# Searching crystals that contain phosphorus for a given minimum direct gap

Problem: 12 crystals that contain phosphorus are candidates for a minimum direct gap of 2.566 eV, within 0.090 eV. We calculate them one by one with GAM in VASP 6.6.1. From earlier calculations, the candidates have the following values of volume per atom.

| candidate | structure | volume per atom (Å³) |
|---|---|---|
| Al5Sb3P2 | R3m | 26.355 |
| NaPN2 | I-42d | 10.983 |
| AgPN2 | I-42d | 11.495 |
| Al6Sb2AsP3 | P3m1 | 24.174 |
| MgPbP2 | I-42d | 26.870 |
| Mg3PN | Pm-3m | 14.630 |
| ZnGeP2 | I-42d | 20.503 |
| MgSiP2 | I-42d | 20.668 |
| YP5 | P2_1/m | 20.582 |
| CuPN2 | I-42d | 10.044 |
| AlIn4P5 | I-4m2 | 24.976 |
| GaIn6P7 | R3 | 25.453 |

Earlier results for crystals that contain phosphorus show that a larger volume per atom mostly goes with a smaller minimum direct gap. This guides the choice.

1. The first candidate is MgPbP2, with a minimum direct gap of 0.657 eV.
2. This is too low, so a crystal with a smaller volume per atom comes next: ZnGeP2, with a volume per atom of 20.503 Å³. It gives 1.721 eV.
3. By a straight line through the last two points, the target needs a volume per atom near 15.447 Å³. Mg3PN, with 14.630 Å³, is closest among the rest and yields 1.377 eV.
4. The value for Mg3PN is further off than before, against the rule of thumb. Volume per atom is not all that matters, and the search continues. Since the value is too low, CuPN2 follows, its volume per atom being smaller at 10.044 Å³. It yields 2.504 eV.

CuPN2 meets the target with 2.504 eV, after four runs.